**Finding the pressure that gives InGaZnO4 (R3m) a chosen band gap**

We want to know at which pressure the band gap of InGaZnO4 (R3m) comes to 1.38 eV, allowing a deviation of 0.01 eV. Calculations with PBEsol in SIESTA give the answer. The structures used here come from an earlier relaxation with r2SCAN, not with the method of the present calculations. You may choose only among 0, 2.5, 5 and 10 GPa, since no other settings can be run.

We start at 0 GPa. This gives 1.31 eV. The first run was made at an extreme setting, and the result was below the target. This leaves settings on one side only. We therefore try 5 GPa next and obtain 1.41 eV. A linear estimate from the last two runs puts the target near 3.5 GPa. The nearest setting we can use is 2.5 GPa. It gives 1.36 eV. Neither 2.5 GPa nor 5 GPa gives a result within the tolerance, although 1.38 eV lies between their results and no setting exists between them. Of the two, 2.5 GPa is closer, with 1.36 eV. If we draw a straight line between the two results, it meets the target at about 3.5 GPa.